Among 13 films that contain arsenic, we looked for one with an ionisation energy of 4.726 eV, allowing 0.060 eV, and evaluated the candidates one by one with PBE in VASP.

The table below lists the mean nearest-neighbour distance of each candidate, as known from earlier calculations.

| candidate | crystal structure | film | mean nearest-neighbour distance (Å) |
|---|---|---|---|
| Al2InAs3(010) | Imm2 | 12.4 Å | 2.4970 |
| In2SbAs(11-20) | R3m | 9.1 Å | 2.7154 |
| NaMgAs(001) | P4/nmm | 14.4 Å | 2.8486 |
| Cd2Si2SbAs3(11-20) | – | 8 Å, Sb at the surface | 2.4494 |
| AlInAsP(11-20) | P3m1 | 4.1 Å | 2.3977 |
| GaIn2As2P(100) | Imm2 | 4.2 Å | 2.4443 |
| LuYBiAs(11-20) | R3m | 6.3 Å | 2.9024 |
| Al3As2P(100) | I-4m2 | 6.0 Å | 2.4161 |
| Al6Sb2AsP3(100) | C2 | 12.3 Å | 2.4345 |
| Al3Ga2Sb2As3(010) | Cm | 8.4 Å | 2.5130 |
| AlGaIn2As4(010) | Cm | 10.5 Å | 2.5251 |
| Al3GaAs3P(11-20) | R3m | 6.0 Å | 2.4252 |
| In5AsP4(100) | I-4m2 | 6.4 Å | 2.5766 |

Among films that contain arsenic, a larger mean nearest-neighbour distance has mostly gone with a lower ionisation energy in earlier results, and this guides which candidate to try.

The search began with AlGaIn2As4(010), with a result of 4.994 eV. The result exceeds the target, so the next choice was In5AsP4(100), with its larger mean nearest-neighbour distance of 2.5766 Å. It gives 5.103 eV. The outcome for In5AsP4(100) runs against the rule of thumb, showing that the mean nearest-neighbour distance does not account for everything. The search continued. Since the result is too high, we chose In2SbAs(11-20), whose mean nearest-neighbour distance is larger at 2.7154 Å, and obtained 4.727 eV. The result falls within the tolerance, so this is the crystal the search was looking for.